Tuning the density of TlBiS2 (R-3m) by biaxial strain in the (0001) plane

At which biaxial strain in the (0001) plane does the density of TlBiS2 (R-3m) come to 7.094 g/cm³, within 0.008 g/cm³? Calculations with PBE, run in GPAW, are used to settle this. Runs are possible only at the following settings: -0.75, 0, +0.75 and +1.5 %.

The search begins at +1.5 %, where the calculation gives 7.040 g/cm³.

It is known that stretching a crystal usually lowers its density. With the value so far too low, the workflow continues on the side this indicates and calculates +0.75 %, which yields 7.092 g/cm³.

This result lies within the tolerance around the target of 7.094 g/cm³, so the search stops here after two runs.